**The pressure that gives NiCu4AgSn2 (R3m) a chosen lattice parameter c**

The lattice parameter c of NiCu4AgSn2 (R3m) should come to 21.18 Å, within 0.02 Å. The pressure that achieves this is sought with PBEsol in VASP 6.6.1. The available settings are 0, 2, 4 and 8 GPa, and nothing in between can be run.

At 0 GPa, the first result is 21.31 Å. The value so far is too high. Since pressure usually shortens the lattice parameters, the next setting is 2 GPa. It gives 21.19 Å. Here the search ends, since the result is within the tolerance.